Calculations with LAMMPS 22 Jul 2025 at the rigid-ion Morse level are used to find the pressure at which SnSiO4 (P2_1/c) has a mean nearest-neighbour distance of 1.820 Å ± 0.001 Å. Calculations are available only at 0, 2.5, 5 and 7.5 GPa.

Starting value: 1.828 Å at 0 GPa. The current value is too high. Since pressure usually brings the atoms closer together, the next setting is 2.5 GPa, which gives 1.824 Å. A straight line through the last two runs reaches the target at about 5.0 GPa. The nearest available setting is 5 GPa, which gives 1.820 Å. The result matches 1.820 Å within the tolerance. The search ends after three runs.